## Finding the strain along [010] under uniaxial stress that gives ZrHfO4 (Pc) the wanted volume per atom

At which strain along [010] under uniaxial stress does the volume per atom of ZrHfO4 (Pc) come to 11.252 Å³, within 0.007 Å³? Calculations with PBEsol in Quantum ESPRESSO 7.5 answer this. For this exercise, the available settings are limited to 0, +0.8, +1.6 and +2.4 %.

The first run, at 0 %, gives 11.114 Å³.

So far the result is too low, and it is known that stretching a crystal usually gives it more volume. The search therefore continues with +1.6 % and obtains 11.200 Å³.

From a linear estimate based on the last two runs, the target lies near +2.57 %. The closest setting we can use is +2.4 %, giving 11.248 Å³.

With this, the result is within the tolerance and we stop after three runs.

Below, each run appears in the order it was made.

```
strain (%)  volume per atom (Å³)
0                         11.114
1.6                       11.200
2.4                       11.248
```